For NbO2 (I4_1/amd), the task is to tune the biaxial strain in the (001) plane until the volume per atom is 11.559 Å³, within 0.060 Å³. Each setting is calculated with r2SCAN in VASP 6.6.1. The setup allows runs at -3, -1.5, 0, +1.5 and +3 % only, and nothing in between.

Our first calculation was done at 0 %. It gives 11.814 Å³. Our current value was too high. Physics helps here: stretching a crystal usually gives it more volume. That fixes the side of the next setting, -3 %, and the run there gave 11.230 Å³.

A straight line through the last two runs reaches the target at about -1.3 %. The nearest setting available is -1.5 %, and it gives 11.520 Å³. The target is met at -1.5 % with 11.520 Å³. In total the search needed three runs.

The following table gives every run from this report, listed in the order in which it was done.

```
strain (%)	volume per atom (Å³)
0	11.814
-3	11.230
-1.5	11.520
```